The task: among 14 crystals that contain indium, find one with a band gap of 0.89 eV, within 0.10 eV. Each candidate is calculated in turn with TASK in GPAW. All structures come from an earlier relaxation with PBEsol.

For every candidate, the mean atomic mass is known in advance:

```
candidate        mean atomic mass (u)
InAgSe2 (I-42d)                    95
KInS2 (R-3m)                       55
In2AsP (P-4m2)                     84
Al2InN3 (Cc)                       35
In2SbAs (P-4m2)                   107
AlIn2P3 (P3m1)                     58
AlIn2N3 (P3m1)                     50
NaInO2 (R-3m)                      42
Al7InN8 (P3m1)                     26
NaInS2 (R-3m)                      50
In2O3 (R-3c)                       56
AlInS2 (Pmn2_1)                    51
InCuTe2 (I-42d)                   108
InAlSb2 (P3m1)                     96
```

A rule from earlier results applies to crystals that contain indium. Those with a higher mean atomic mass mostly have a smaller band gap. So the mean atomic mass guides the choice.

First up: KInS2, with a band gap of 3.33 eV. That is too high. So a crystal with a higher mean atomic mass comes next: InCuTe2, whose mean atomic mass is 108 u. It gives 0.83 eV. The result matches 0.89 eV within the tolerance. The search among the crystals stops here.